For YTiGe (P4/nmm), we want to find the thickness of a film with (100) faces at which the density of states near the Fermi level comes to 1.37 states/eV per atom, within 0.03 states/eV per atom. We answer this with calculations using r2SCAN in VASP 6.6.1. The crystal structures used here were relaxed beforehand with a different method, PBEsol. We cannot choose any setting we like here. The only ones we can run are 4, 6, 8 and 10 Å.

The first run, at 4 Å, gives 1.68 states/eV per atom.

A value that is too high at an extreme setting narrows the search a good deal: only the settings on one side are left. Following this, we move on to 6 Å. The calculation gives 1.35 states/eV per atom.

That result lies within the tolerance, and we can stop here. The search took two runs.